Runs with PBEsol in GPAW 26.7.0 were made to find the biaxial strain in the (001) plane at which Ru2Si3 (P-4c2) had a band gap of 0.318 eV, within 0.006 eV. Calculations could be carried out only at -0.75, 0, +0.75 and +1.5 %.

Starting at +1.5 %, the calculated value was 0.274 eV.

The first run sat at one end of the range of settings and fell short of the target. With settings left on one side only, +0.75 % was chosen next. It gave 0.317 eV.

The tolerance was met at this point, and the search ended.